A crystal with a band gap of 3.81 eV within 0.20 eV is sought among 12 crystals that contain gallium. The calculations, performed one candidate at a time, employ HSE03 in VASP 6.6.1. The crystal structures were relaxed beforehand with PBEsol. The following table gives the known mean atomic mass for all candidates.

\begin{tabular}{lrr}
\hline
candidate & structure & mean atomic mass (u) \\
\hline
GaAlAs2 & I-42d & 61.64 \\
Al3GaAsP3 & Amm2 & 39.81 \\
GaIn2As3 & P-3m1 & 87.35 \\
Ga2O3 & R-3 & 37.49 \\
ScAlGa2N4 & P-4m2 & 33.43 \\
GaTlAsP & Pmm2 & 95.00 \\
GaI3O9 & P6\_3 & 45.72 \\
Ga3AlN4 & R-3m & 36.52 \\
GaBN2 & R3m & 27.14 \\
AlGaAuP3 & P3m1 & 64.43 \\
GaMo4Se8 & F-43m & 83.48 \\
Ga2InB2P5 & I-4m2 & 43.08 \\
\hline
\end{tabular}

Within crystals that contain gallium, a higher mean atomic mass has mostly been found together with a smaller band gap in previous results, and this observation informs which candidate is examined next.

The first candidate is GaAlAs2, with a calculated band gap of 1.94 eV. This result is too low, so a crystal with a lower mean atomic mass is chosen next: Ga3AlN4, with a mean atomic mass of 36.52 u. It gives 2.39 eV. With the result too low, GaBN2 is selected for its lower mean atomic mass (27.14 u). Its calculated value is 3.84 eV. Its result meets the target of 3.81 eV, so this is the crystal that was looked for.